Target: a mean nearest-neighbour distance of 1.6142 Å for SiO2 (P3_221), within 0.0008 Å. Setting to vary: pressure. Each value is calculated with PBEsol in VASP 6.6.1. Runs are possible only at 0, 4, 8 and 16 GPa.

First run: 0 GPa. Result: 1.6209 Å. We try 8 GPa next, because the value is too high and pressure usually brings the atoms closer together. The run gives 1.6128 Å. The runs at 0 GPa and 8 GPa lie on opposite sides of the target. A setting between them, 4 GPa, gives 1.6167 Å. The search ends without a match. The target of 1.6142 Å falls between the results for 4 GPa and 8 GPa. These are neighbouring settings, but both miss the tolerance. We report 8 GPa, which gives 1.6128 Å. Linear interpolation puts the target near 6.6 GPa.